## Minimum direct gap of HfTiPb2O6 (P4mm) as a function of biaxial strain in the (001) plane

The task is to find the biaxial strain in the (001) plane at which HfTiPb2O6 (P4mm) has a minimum direct gap of 1.921 eV, within 0.020 eV. The runs use PBEsol in SIESTA. Structures: relaxed first with PBE, a separate method. The set of possible settings is fixed. It consists of -0.8, 0, +0.8 and +1.6 %.

A first calculation at 0 % yields 2.132 eV. Too high. A single run cannot tell which way to go. The next run is at -0.8 %: 2.301 eV. From the last two runs, a straight line puts the target at about +1.00 %. At +0.8 % the value is 2.010 eV. Draw a straight line through the last two results. It meets the target at roughly +1.29 %. Next run: +1.6 %, giving 1.922 eV. The tolerance is met. The search stops here.